### Matching a required maximum zone-centre phonon frequency without LO shift within crystals of space group I4mm

Among 11 crystals of space group I4mm, one with a maximum zone-centre phonon frequency without LO shift of 367.1 cm⁻¹, within 20.0 cm⁻¹, is sought. Calculations use PBEsol in the unnamed code, one candidate per run.

For each candidate, bulk modulus is already available from earlier calculations:

```
candidate,bulk modulus (GPa)
SrZn3Ga,59
ZrTi2N2O,255
TiTaVC3,308
TiTaNbN3,330
BaPdSiGe2,84
WSiGe,211
NbVMo,215
BaGa3Pt,72
TiAlIr,177
ZrHfTiN3,273
Ti2VC2N,296
```

Among crystals of space group I4mm, bulk modulus and maximum zone-centre phonon frequency without LO shift mostly rise together in earlier results: a higher bulk modulus goes with a higher maximum zone-centre phonon frequency without LO shift. The search uses this.

First run: TiTaNbN3, giving 618.5 cm⁻¹. The last value is too high. Moving to a lower bulk modulus, the next candidate is WSiGe, with 211 GPa. It gives 369.8 cm⁻¹. This crystal meets the target of 367.1 cm⁻¹ within tolerance. The search ends after two runs.